A target electron affinity among films with (110) faces

We screen 11 films with (110) faces for an electron affinity of 4.38 eV, with a tolerance of 0.05 eV. Each calculation uses PBEsol in PySCF and treats a single candidate. The geometries come from an earlier relaxation with PBE.

For each candidate, the band gap is known from previous calculations. These values are shown below.

```
candidate       crystal structure                     film  band gap (eV)
CdSe(110)             zinc blende                   13.2 Å            1.0
BP(110)               zinc blende                    8.0 Å            0.5
TiSnS4(110)                  Imma                   10.2 Å            0.8
Al3SbAs2(110)                   –  12 Å, Sb at the surface            0.5
AlCuTe2(110)                I-42d                    8.6 Å            0.9
CdS(110)              zinc blende                    4.2 Å            2.1
Al5Sb2As3(110)                  –  10 Å, Sb at the surface            0.2
AlAs(110)             zinc blende                    8.1 Å            1.1
AlP(110)              zinc blende                    5.8 Å            0.3
InSb(110)             zinc blende                   14.1 Å            0.4
BaTe(110)               rock salt                   22.6 Å            1.2
```

Previous results on films with (110) faces indicate that the electron affinity is mostly smaller where the band gap is larger. The search relies on this trend.

The search begins with BaTe(110). Its electron affinity is 2.21 eV. The result undershoots. A smaller band gap should help, so we take Al5Sb2As3(110) (0.2 eV). It returns 4.47 eV. Fitting a straight line to the last two results gives a band gap of about 0.2 eV. Of the candidates left, AlP(110) lies closest with 0.3 eV. The calculation returns 5.26 eV. AlP(110) departs from the expected trend. Its result lies further from the target. Other factors besides the band gap must matter. Since the value is above the target, we try TiSnS4(110), with a larger band gap of 0.8 eV. This gives 5.41 eV. Against the rule of thumb, TiSnS4(110) increases the distance to the target. The band gap is thus not all that counts. Since the value is above the target, we try AlAs(110), with a larger band gap of 1.1 eV. This gives 4.35 eV. It matches 4.38 eV within the tolerance. The search ends after five runs.